### Screening crystals of space group Fddd by density: a guide for beginners

Here we search among 13 crystals of space group Fddd for a crystal with a density of 8.935 g/cm³, give or take 0.200 g/cm³. Each candidate is calculated separately with r2SCAN in the unnamed plane-wave code.

For each candidate the mean atomic mass is known in advance, as the following table shows.

```
candidate   mean atomic mass (u)
K2Na2GeSe4                 56.97
WSi2                       80.00
LiAuO                      73.30
ZrSi2                      49.13
In2Ru                     110.24
NbSi2                      49.69
NbSn2                     110.11
V                          50.94
VPdPt                     117.48
TiGe2                      64.38
K2Au2GeSe4                 95.63
TaSi2                      79.04
Ga2Ru                      80.17
```

For crystals of space group Fddd, earlier results suggest that a higher mean atomic mass usually goes together with a higher density. This gives us a useful hint about which candidate to try next.

1. Our first choice is ZrSi2. Its density turns out to be 4.918 g/cm³.
2. The result is too low. Following our rule, we turn to Ga2Ru, which has a higher mean atomic mass of 80.17 u, and obtain 9.512 g/cm³.
3. Estimate by straight line: mean atomic mass ≈ 76.27 u. Next TaSi2 (79.04 u): 9.019 g/cm³.

With this result we have found the crystal we were after, and no further calculations are needed. In total, the search for 8.935 g/cm³ took three runs.